## Candidates among crystals that contain bismuth for a wanted band gap

The question was which of these 9 crystals that contain bismuth has a band gap of 0.4 eV, give or take 0.1 eV. I ran the candidates one by one with PBE in CP2K 2026.2. I didn't relax the structures with the method used here. They had been relaxed with PBEsol beforehand. Here are the candidates with their known mean atomic masses:

```
candidate      structure  mean atomic mass (u)
CaScPbBiO6         F-43m                 59.72
RbBi2        cubic Laves                167.81
ScAl2BiO6          I-42m                 40.39
Li3Bi           P6_3/mmc                 57.45
LaFeBi2O6             R3                 70.87
Ba2NbBiO6         P4/mmm                 67.25
Fe12SnPbBi2        P-6m2                 88.38
KLaHfBiO6          F-43m                 66.15
BaLiBi             P-6m2                117.75
```

Earlier results help here. For crystals that contain bismuth, those with a higher mean atomic mass mostly show a smaller band gap. So the mean atomic mass guides the search.

The first run was for ScAl2BiO6. It gave a band gap of 2.5 eV. The result was above the target. So I went to a higher mean atomic mass and chose BaLiBi (117.75 u). That gave 0.4 eV. This one fits, so I stopped here.